This search looks for a minimum direct gap of 3.40 eV, within 0.20 eV, among 13 crystals that contain nitrogen. Each candidate is calculated in turn with BLYP in VASP 6.6.1. Structural relaxation preceded these calculations and used PBE. The following table gives the known mean atomic mass for all candidates.

```
candidate,structure,mean atomic mass (u)
Si3N4,I-43d,20.04
YScN2,P4/mmm,40.47
Si3Ge3N8,P-6,29.59
SiGeN2O,Cm,28.95
Ti3Si3N8,P-6,24.28
GaAlN2,P3m1,31.18
Hf3Si3N8,P-6,52.27
Sn3N4,P31c,58.88
ZrSi2N4,Pm,29.06
Si3N4,P6_3/m,20.04
Zr3Si3N8,P-6,33.57
YAl2N3,P-3m1,30.82
Si3N4,Fd-3m,20.04
```

Among crystals that contain nitrogen, those with a higher mean atomic mass mostly have a smaller minimum direct gap, according to earlier results. The search uses this trend.

The search begins with Si3Ge3N8. Its minimum direct gap is 3.08 eV. The value lies below the target, so we move to a lower mean atomic mass. SiGeN2O has 28.95 u and gives 3.33 eV. The target, 3.40 eV, is thus met by this crystal. In total the search took two runs.